On the thickness of a film with (10-10) faces required for a specified net spin moment per atom in CrFeTe2 (P-3m1)

This section seeks the thickness of a film with (10-10) faces for which CrFeTe2 (P-3m1) attains a net spin moment per atom of 0.99 μB, allowing a deviation of 0.02 μB. The net spin moment per atom is calculated with PBEsol using Quantum ESPRESSO 7.5. Runs were possible at 3.5, 6.9, 10.4 and 13.9 Å only, and the discussion below is confined to these settings.

As a starting point, the calculation at 10.4 Å gives 1.05 μB. The result is too high. Since one run alone does not indicate the direction in which to proceed, a further calculation follows at 6.9 Å, which yields 1.31 μB. Because the direction of the last step was wrong, the following run is placed at 13.9 Å, on the other side, and yields 1.00 μB. The result agrees with the target of 0.99 μB to within the tolerance, so no further runs are required.